**Tuning the volume per atom of LaAlO3 (cubic perovskite) through the share of La replaced by Y**

Using SevenNet-0 in SevenNet, we search for the share of La replaced by Y that gives LaAlO3 (cubic perovskite) a volume per atom of 10.453 Å³, within 0.040 Å³. At settings other than 0, 25, 50, 75 and 100 %, no runs could be done.

A first run at 25 % results in 10.874 Å³. This lies above the target. To find out which way to go, a second run is made at 0 %, and it gives 11.072 Å³.

A linear estimate from the last two runs puts the target at about 78 %, so the next run is at 75 %, the nearest setting available. It gives 10.472 Å³. This meets the target within the tolerance, which ended the search.